This section describes a search over 12 crystals of three elements. The target is an elastic constant C11 of 280.22 GPa, with a tolerance of 10.00 GPa, and each elastic constant C11 is computed with MACE-MPA-0 in MACE, one candidate at a time.

The candidates and their volume per atom, as known from earlier calculations, are these:

| candidate | structure | volume per atom (Å³) |
|---|---|---|
| Hf2VNi | P4/mmm | 17.04 |
| Ni6SiGe2 | P-62m | 11.62 |
| CoNiB2 | P4/mmm | 7.67 |
| Zn4GaRe | F-43m | 13.93 |
| ScInS2 | R3m | 22.88 |
| Cd2AsBr | R-3m | 26.10 |
| HfZn5Ni | P4/mmm | 16.02 |
| Nb2AgRu | P4/mmm | 17.03 |
| ZnSiN2 | R-3m | 8.91 |
| Mg4Bi2O | I4/mmm | 20.30 |
| CsTlI2 | P4/mmm | 44.55 |
| AlIn4N5 | R3m | 14.98 |

In crystals of three elements, as earlier results show, the elastic constant C11 mostly decreases as the volume per atom becomes larger. This served as our guide in the search. First we calculate Mg4Bi2O and obtain 76.79 GPa. Since the value is too low, the next choice is CoNiB2, with a smaller volume per atom of 7.67 Å³. Its result is 531.86 GPa. The next candidate is chosen with a straight line through the last two results, which meets the target at a volume per atom of about 14.65 Å³. This is closest to AlIn4N5 (14.98 Å³), which gives 202.06 GPa. A straight-line estimate through the latest two results gives a volume per atom of about 13.25 Å³. Of the candidates not yet calculated, Zn4GaRe lies nearest, at 13.93 Å³, and yields 198.42 GPa. With Zn4GaRe the value went the wrong way, contrary to the rule of thumb. This shows that the volume per atom alone does not decide the result, and the search goes on. To bring the value up, we take ZnSiN2, which has a smaller volume per atom (8.91 Å³). This gives 422.16 GPa. A linear estimate from the last two results gives a volume per atom of about 12.09 Å³. The closest remaining candidate is Ni6SiGe2, at 11.62 Å³. It gives 286.57 GPa. Since this crystal meets the target, we stop here.